# A target maximum zone-centre phonon frequency without LO shift among crystals of four elements

Which of 10 crystals of four elements has a maximum zone-centre phonon frequency without LO shift of 230 cm⁻¹, within 20 cm⁻¹, is determined by calculating the maximum zone-centre phonon frequency without LO shift for one candidate at a time with PBEsol in VASP 6.6.1. The bulk modulus of each candidate is known from earlier calculations and is listed below.

| candidate | bulk modulus (GPa) |
|---|---|
| NaLiTa2O6 (R32) | 147 |
| AlIn2SbP2 (Imm2) | 62 |
| AlTlAsP (Pmn2_1) | 63 |
| SrBiSbO6 (P312) | 88 |
| Zn3HgSe2S2 (Pmm2) | 67 |
| Y2Sc4InN7 (I4mm) | 185 |
| ZnCdHgSe3 (P3m1) | 55 |
| YScAl2N4 (R-3m) | 214 |
| Zn2HgTeSe2 (P3m1) | 54 |
| InB2AsP2 (P3m1) | 95 |

For crystals of four elements, earlier results indicate that the maximum zone-centre phonon frequency without LO shift is mostly higher where the bulk modulus is higher. Candidates are chosen accordingly.

The search starts with Zn3HgSe2S2, which gives 302 cm⁻¹. A lower bulk modulus is sought because the last value is too high. The candidate ZnCdHgSe3 (55 GPa) is taken and gives 214 cm⁻¹. This crystal is therefore the one sought, and the search ends after two runs.